## Which strain along [111] under uniaxial stress brings Ni (fcc) to the set density

For Ni (fcc), the strain along [111] under uniaxial stress is varied until the density is 9.345 g/cm³ within 0.008 g/cm³. Each run is a PBEsol calculation in VASP 6.6.1. The settings open to us are limited to -1.5, -0.75, 0, +0.75 and +1.5 %.

At 0 % the result is 9.401 g/cm³. Stretching a crystal usually lowers its density. With the current value too high, that points to +0.75 %, which gives 9.363 g/cm³. Right direction, but too short a step. Going further, to +1.5 %, gives 9.325 g/cm³. No setting meets the target of 9.345 g/cm³. The results of +0.75 % and +1.5 %, neighbouring settings, lie on either side of it, but neither is within the tolerance. Closest is +0.75 %, with 9.363 g/cm³. A straight line between the two results reaches 9.345 g/cm³ at about +1.11 %.